Using PET-MAD-S 1.6 in UPET 0.3.1, I searched for the biaxial strain in the (100) plane at which the density of TaWMoP3 (Cm) equals 10.43 g/cm³, within a tolerance of 0.02 g/cm³. Only the settings -3, -2, -1 and 0 % can be run, and no values in between.

At 0 %, the first calculation gave 10.30 g/cm³. With the result too low, I relied on the fact that stretching a crystal usually lowers its density. That points towards −1 %, which gave 10.44 g/cm³. As this is within the tolerance, no further runs were needed. The search took two runs in total.